Which of 14 crystals of space group C2/c reaches a density of 9.437 g/cm³, within 0.200 g/cm³, is settled by calculation. With PBEsol in the unnamed code, the candidates are treated one at a time. For every candidate the mean atomic mass is already known, and the table below lists it.

| candidate | mean atomic mass (u) |
|---|---|
| CaMgSi2O6 | 21.65 |
| BaN2 | 55.11 |
| Ag2AsO3F | 51.09 |
| AuSi2Sb2 | 99.33 |
| MgTeH2O5 | 25.99 |
| ScSbS2 | 57.71 |
| ZrHfTiN3 | 59.93 |
| AlCo2Cu | 52.10 |
| FeTeO4F | 38.06 |
| Ce3ZrO8 | 53.30 |
| CoCu3 | 62.39 |
| Ni4B3 | 38.17 |
| SiC | 20.05 |
| LuBiO4 | 74.66 |

Within crystals of space group C2/c, earlier results show a higher mean atomic mass mostly paired with a higher density, and this is what guides the choice here.

Starting with LuBiO4, we find a density of 9.824 g/cm³. Too high. Following the rule of thumb, we choose ZrHfTiN3, whose mean atomic mass of 59.93 u is lower, and find 9.116 g/cm³. A straight line through the last two results puts the target at a mean atomic mass of about 66.61 u. Of the remaining candidates, CoCu3 comes nearest, at 62.39 u, and it gives 9.346 g/cm³. This crystal satisfies the search, which ends here after three runs.